**Screening crystals that contain sodium for a target mean nearest-neighbour distance**

We searched among 11 crystals that contain sodium for one with a mean nearest-neighbour distance of 3.34 Å, within 0.04 Å, calculating the mean nearest-neighbour distance with PET-OMat-S in UPET 0.3.1 for one candidate at a time. The known values of the mean atomic mass for the candidates are collected in the following table.

| candidate | structure | mean atomic mass (u) |
|---|---|---|
| BaNaZrBiO6 | F-43m | 56 |
| NaEuInHg | P4/nmm | 123 |
| Rb2NaRhF6 | Fm-3m | 41 |
| Na3ScF6 | Fm-3m | 23 |
| Na2ZnGe | F-43m | 46 |
| NaNbN2 | R-3m | 36 |
| Na4WMoO8 | F-43m | 36 |
| NaBS2 | R3m | 24 |
| Na2Zn2TeC | Pmm2 | 53 |
| NaCrTeS4 | P2/m | 47 |
| NaSn2As2 | R-3m | 82 |

Earlier results for crystals that contain sodium link a higher mean atomic mass to a larger mean nearest-neighbour distance in most cases, and this tendency served as a guide in choosing among them.

We began with NaCrTeS4, for which the calculation yields 2.53 Å. This is below the target, so we turned to a crystal with a higher mean atomic mass, namely NaSn2As2 (82 u), which gives 2.80 Å. As the value lies below the target, the search continued with NaEuInHg, which has a higher mean atomic mass of 123 u and gives 3.31 Å. This candidate is accordingly the crystal in question, which brought the search to an end.